For AlGaInP3 (Cm), the strain along [010] under uniaxial stress is sought that gives a minimum direct gap of 3.00 eV, with a tolerance of 0.01 eV. All runs use PBE0@PBE in GPAW. Before these calculations, all structures were relaxed with PBEsol. No setting other than -1, -0.5, 0, +0.5 and +1 % can be used in the runs.

The first run is made at +1 % and gives 3.11 eV. The first run used an end setting of the range and its result was too high, so only settings on one side remain. The next is +0.5 %, which gives 3.09 eV. Not far enough yet. The next setting, 0 %, lies further in the same direction and returns 3.07 eV. Right direction, insufficient step. Next run at -0.5 %: 3.04 eV. On a linear estimate the target lies at about -1.17 %. Of the settings available, -1 % is nearest. It gives 3.00 eV. With this result inside the tolerance, the search is concluded.